We search 11 crystals of the NiAs type for a lattice parameter a of 2.949 Å, within 0.050 Å. Each candidate is calculated in turn with MS2 in VASP.

For each candidate, the mean atomic mass is known in advance. The values are:

```json
[
  {"candidate": "TiAs", "mean atomic mass (u)": 61.39},
  {"candidate": "MgTe", "mean atomic mass (u)": 75.95},
  {"candidate": "SiGe", "mean atomic mass (u)": 50.36},
  {"candidate": "NbP", "mean atomic mass (u)": 61.94},
  {"candidate": "BP", "mean atomic mass (u)": 20.89},
  {"candidate": "ZrN", "mean atomic mass (u)": 52.62},
  {"candidate": "BiSb", "mean atomic mass (u)": 165.37},
  {"candidate": "PdBi", "mean atomic mass (u)": 157.70},
  {"candidate": "NiAs", "mean atomic mass (u)": 66.81},
  {"candidate": "InP", "mean atomic mass (u)": 72.90},
  {"candidate": "GaN", "mean atomic mass (u)": 41.87}
]
```

Earlier data on crystals of the NiAs type show a trend. A higher mean atomic mass mostly comes with a larger lattice parameter a. The first candidate is NiAs. Its lattice parameter a comes out at 3.574 Å. To bring the value down, a crystal with a lower mean atomic mass is chosen. This is GaN (41.87 u), which gives 2.966 Å. This crystal is the one that was looked for.